Matching a target density of states near the Fermi level within crystals that contain tungsten

Which of 9 crystals that contain tungsten has a density of states near the Fermi level of 0.627 states/eV per atom, within 0.010 states/eV per atom? The density of states near the Fermi level is calculated with r2SCAN+D3(BJ) in the unnamed plane-wave code, one candidate at a time.

The table below gives the mean nearest-neighbour distance of every candidate, taken from earlier calculations.

```
candidate         structure  mean nearest-neighbour distance (Å)
ReWTe2S2              P-6m2                                 2.55
LiWO3      cubic perovskite                                 2.09
NbW                    Cmmm                                 2.78
LiWO3                  R-3c                                 1.96
RbWO3      cubic perovskite                                 2.14
HfWS4                 P-6m2                                 2.48
PtWTe2Se2              P3m1                                 2.60
TaWAs2Cl2             P-6m2                                 2.62
Al5W                    R32                                 2.70
```

The choice is guided by a trend seen in earlier results for crystals that contain tungsten: where the mean nearest-neighbour distance is larger, the density of states near the Fermi level is mostly higher.

1. The calculation for RbWO3, the first candidate, gives a density of states near the Fermi level of 0.206 states/eV per atom.
2. The value is too low. Moving to a larger mean nearest-neighbour distance, we calculate NbW, whose mean nearest-neighbour distance is 2.78 Å, and obtain 0.632 states/eV per atom.

Its result lies within the tolerance, so this is the crystal that was looked for.